Among 10 crystals of four elements, a crystal is sought whose formation energy is -1.12 eV/atom, to within 0.10 eV/atom. For this purpose the formation energy is calculated candidate by candidate with MACE-MPA-0 using MACE. The table below lists the mean nearest-neighbour distance of the candidates, as obtained in earlier calculations.

| candidate | structure | mean nearest-neighbour distance (Å) |
|---|---|---|
| ScGa2BN4 | P3m1 | 1.8267 |
| MgZn6SnO8 | Cm | 2.0104 |
| Co2NiCu3Ir2 | P1 | 2.5069 |
| CoNiPt2Ge4 | Pm | 2.4071 |
| AlGaHgO4 | R3m | 1.9839 |
| LuScAl2O6 | P3m1 | 1.9129 |
| TaNbAl2O8 | I-4 | 1.8367 |
| Ti3Co2Ni2Si5 | Pmm2 | 2.3657 |
| Ba3ZrPb2O9 | P-3m1 | 2.3169 |
| Mg4Te2SeS | R3m | 2.6232 |

Among crystals of four elements, earlier results indicate that the formation energy is mostly higher where the mean nearest-neighbour distance is larger. The candidates are selected with this in mind.

The search begins with Ba3ZrPb2O9, and its formation energy is found to be -2.36 eV/atom.

The value is too low. The next candidate is therefore Mg4Te2SeS, whose mean nearest-neighbour distance is larger, at 2.6232 Å, and for which -1.08 eV/atom is obtained.

This crystal is therefore the one that was sought, and the search ends.